For Cu2Ag3Au3 (P-4m2), the biaxial strain in the (001) plane is sought at which the strain normal to the plane comes to 4.2 %, within 0.4 %. Each run is a calculation with MACE-MPA-0 in MACE 0.3.16. The set of settings at which calculations were possible is limited to -3, -1.5, +1.5 and +3 %.

A first run is made at +1.5 %, giving −2.2 %. At this stage the result is too low. It is known that a crystal that is stretched in a plane usually gets thinner across it, and the search therefore moves to −1.5 %. This setting gives 2.2 %. A linear estimate from the last two runs places the target near −2.9 %. The closest setting that can be used is −3 %, and there the value is 4.3 %. With 4.3 % at −3 %, the target of 4.2 % is reached within the tolerance after three runs in total.